Which of 12 crystals of space group C2/c has a volume per atom of 14.3 Å³, within 0.3 Å³? The volume per atom is calculated one candidate at a time with PBE+U in VASP 6.6.1.

Known values of the mean atomic mass for all candidates:

| candidate | mean atomic mass (u) |
|---|---|
| BaInCoF7 | 44.41 |
| NaCaMnF6 | 25.78 |
| SrVGeO5 | 36.40 |
| VPbP2O8 | 37.34 |
| CaFeSi2O6 | 24.81 |
| FeNiF5 | 29.93 |
| VInSi2O6 | 31.79 |
| Gd4Rh4Si3 | 102.26 |
| RbKNiO2 | 43.05 |
| Eu3Al2P4 | 70.42 |
| BaMnCuF7 | 38.88 |
| Sr3YVO6 | 45.34 |

Earlier results for crystals of space group C2/c show that those with a higher mean atomic mass mostly have a larger volume per atom. This guides the choice.

The first candidate is CaFeSi2O6. Its volume per atom comes out at 11.7 Å³.

The value is below the target, so we pick a higher mean atomic mass. BaMnCuF7 has 38.88 u and gives 14.4 Å³.

This crystal matches the target. No further candidates are needed.